Calculations with r2SCAN in the unnamed code are used to determine the biaxial strain in the (001) plane at which the electronic permittivity of Sr2Sb2S3O2 (C2/m) comes to 7.89, within a tolerance of 0.01. Runs can be made at -2.4, -1.2, 0, +1.2 and +2.4 %, but not at values in between or beyond these.

We begin at +2.4 %, where the calculation yields 7.78. With the first setting at the end of the range giving a value that is too low, there is only one direction left in which to look. The search therefore continues with 0 %, which yields 7.85. Drawing a straight line through the two latest results, we expect the target near -1.4 %. We therefore run at -1.2 %, the closest setting available, and obtain 7.89. This meets the target of 7.89 within the tolerance, and so the search is finished.